This entry records the search for a crystal, among 11 films with (100) faces, with a work function of 3.98 eV, within 0.04 eV. The work function is calculated with PBE in VASP, one candidate at a time.

Previous calculations give the following values of the mean nearest-neighbour distance for the candidates.

```
candidate       crystal structure    film  mean nearest-neighbour distance (Å)
InBi(100)                  P4/nmm   5.0 Å                               3.2366
LaPt2SiGe(100)             P4/nmm   8.7 Å                               2.5972
TiW2(100)                    Fmmm   4.8 Å                               2.5780
ScAg2(100)                 I4/mmm   5.4 Å                               2.8912
CoMoSi(100)                  Pnma  12.1 Å                               2.3522
IrSnO4(100)                  Cmmm  13.3 Å                               1.9999
LaSbTe(100)                P4/nmm  11.1 Å                               3.1470
GaIn2Te3(100)                Immm   4.3 Å                               2.8838
CoPdAs(100)                  Pnma  13.0 Å                               2.3851
NbWO4(100)                   Cmmm  14.1 Å                               1.9803
Ta2Se(100)                 P4/nmm   8.4 Å                               2.6823
```

The search is guided by earlier results for films with (100) faces: in these, a larger mean nearest-neighbour distance is mostly accompanied by a smaller work function.

1. Calculated first, CoPdAs(100) gives a work function of 4.83 eV.
2. With the value too high, GaIn2Te3(100) is chosen next for its larger mean nearest-neighbour distance of 2.8838 Å. The calculation returns 4.71 eV.
3. That is too high, so the next candidate has a larger mean nearest-neighbour distance: InBi(100), at 3.2366 Å. It gives 4.00 eV.

The result is within the tolerance, and the search ends with this crystal.